**Picking one of the crystals that contain caesium by its band gap**

The task is to find which of 11 crystals that contain caesium has a band gap of 3.83 eV, within 0.20 eV. The band gap is calculated one candidate at a time with SCAN in VASP 6.6.1. For the crystal structures, a relaxation with another method, r2SCAN, was done first. Before starting, we already had the mean atomic mass for all candidates, given in the following table.

| candidate | mean atomic mass (u) |
|---|---|
| Cs4Bi3Cl3 (Cm) | 126.49 |
| Cs2SnBr6 (Fm-3m) | 95.99 |
| Cs2InAuI6 (P4/mmm) | 133.90 |
| CsGaS2 (C2/c) | 66.69 |
| CsRbAs2O4 (Pmc2_1) | 54.03 |
| CsRbGa2S4 (C2) | 60.76 |
| Cs4Si3S3 (Fmm2) | 71.21 |
| CsSnI3 (cubic perovskite) | 126.46 |
| Cs4Bi2AsCl3 (Cm) | 113.09 |
| CsReO4 (I4_1/amd) | 63.85 |
| Cs3HF2 (Immm) | 72.96 |

The choice is guided by earlier results for crystals that contain caesium: in those, a higher mean atomic mass mostly came with a smaller band gap.

For the first run I took Cs4Bi3Cl3, and the result is 0.00 eV. The result is below the target. I therefore moved to a crystal with a lower mean atomic mass, namely CsReO4 (63.85 u), which gives 4.59 eV. A linear estimate from the last two runs gives a mean atomic mass of roughly 74.22 u. The nearest crystal still available is Cs3HF2 (72.96 u), with a result of 3.62 eV. The last two results, joined by a straight line, reach the target at a mean atomic mass near 70.99 u. Cs4Si3S3 is the nearest remaining candidate, at 71.21 u, and comes out at 0.00 eV. The rule of thumb did not hold for Cs4Si3S3, whose value moved away from the target. The mean atomic mass is only part of the picture, and the search goes on. Since the value falls short, the next candidate is CsGaS2, whose mean atomic mass of 66.69 u is lower. The result is 3.70 eV. That is close enough to 3.83 eV, so the search stops with this crystal.